**Picking a crystal by its work function: a look at films that contain germanium**

Which of 11 films that contain germanium has a work function of 4.459 eV, within 0.050 eV? To find out, we calculate the work function with PBEsol in the unnamed code, one candidate at a time. The table below collects the mean nearest-neighbour distance of each candidate, taken from earlier calculations.

| candidate | crystal structure | film | mean nearest-neighbour distance (Å) |
|---|---|---|---|
| Zr2SiGe(010) | Pmn2_1 | 14.0 Å | 2.6091 |
| Ni8PtSi2Ge(010) | – | 10 Å, Pt at the surface | 2.3084 |
| NbW2SiGe5(010) | Cm | 9.3 Å | 2.5929 |
| TaGe2(0001) | P6_222 | 17.9 Å | 2.6182 |
| Si2GeSnC2(100) | I-4m2 | 5.2 Å | 2.0145 |
| MoSiGe(110) | I4mm | 11.5 Å | 2.5646 |
| Mn2CoIrGe2(11-20) | P-6m2 | 4.1 Å | 2.4821 |
| CoIrSiGe(001) | P2_1 | 9.4 Å | 2.3502 |
| WMoSi3Ge(010) | Amm2 | 6.8 Å | 2.5419 |
| Mg2Ge(110) | antifluorite | 6.7 Å | 2.7285 |
| BaAg2Ge2(100) | I4/mmm | 6.8 Å | 2.7178 |

Past results for films that contain germanium point the way, since a larger mean nearest-neighbour distance in these crystals has mostly come with a smaller work function.

The search begins with Mg2Ge(110), giving 4.121 eV.

That is too low, so the next pick has a smaller mean nearest-neighbour distance: TaGe2(0001), at 2.6182 Å. It gives 4.440 eV.

This is the crystal we were looking for.